We searched for the number of layers that brings the effective electron mass of SnSeS (P2/m) to 0.37 mₑ within 0.01 mₑ, calculating each setting with PBE+D3(BJ) in the unnamed code. Calculations are available only at 1, 2, 3 and 5 layers, so the answer is limited to these settings.

The search began at 1 layer, where the value is 0.34 mₑ. With the first run at an extreme setting giving too low a value, there was only one way to go, and 2 layers was run next, giving 0.35 mₑ. That step went the right way but not far enough, so we moved further to 5 layers, which gives 0.51 mₑ. Since the results at 2 layers and 5 layers bracket the target, the next run was at 3 layers, in between. It gives 0.37 mₑ. This lies within the tolerance around the target of 0.37 mₑ, so the search ends after four runs.